Data on KLi2BN2 (I4/mmm): band gap versus biaxial strain in the (110) plane

The search described below seeks the biaxial strain in the (110) plane at which KLi2BN2 (I4/mmm) has a band gap of 3.419 eV, within 0.006 eV, with every run done with PBEsol in Quantum ESPRESSO. The crystal structures used here had been relaxed beforehand with LDA. Runs are available at 0, +0.5, +1 and +1.5 % and at no other settings, which means the setting in question can only be one of these.

The first run, at 0 %, gives 3.501 eV. With the first run placed at an extreme setting and its result too high, the remaining choices all lay on one side of it. The search therefore continued with +0.5 %, and the result there was 3.462 eV. Drawing a straight line through the two most recent points puts the target at roughly +1.05 %, and the run at +1 %, the nearest available setting, yields 3.423 eV. Since the value is within the tolerance, the search ends at this run, having used three runs in total.